**Finding the biaxial strain in the (10-10) plane at which La2SeO2 (P-3m1) reaches a target volume per atom**

The aim of this numerical experiment is to find the biaxial strain in the (10-10) plane at which the volume per atom of La2SeO2 (P-3m1) reaches 20.593 Å³, within 0.020 Å³, using PET-OMAD-S calculations in UPET. Runs are available at -0.5, 0, +0.5 and +1 % and at no other setting.

Starting at 0 %, we obtain 20.351 Å³. As the current result is too low and stretching a crystal usually gives it more volume, the search continues on the side this indicates, with +0.5 %. That run gives 20.469 Å³.

A linear estimate based on the two latest runs puts the target near +1.03 %. Running at +1 %, the nearest available setting, we obtain 20.587 Å³. That is close enough to the target, so the search stops at this point, having taken three runs.